Here is our question. At which biaxial strain in the (0001) plane does the band gap of AlGaIn2O6 (P-6m2) reach 1.739 eV, within 0.020 eV? We answer it with PBEsol calculations in VASP. Keep in mind that only a few settings are available. They are 0, +1.2, +2.4 and +3.6 %.

Our starting point is 0 %. There the calculation gives 1.786 eV.

The first run sat at one end of the range of settings, and its result came out too high. That leaves settings on one side only. The next run, at +1.2 %, gives 1.689 eV.

The settings 0 % and +1.2 % are neighbours. The target of 1.739 eV lies between their results. Neither result is within the tolerance, though. The closer one is 0 %, with 1.786 eV. A straight line between the two results reaches the target at about +0.6 %.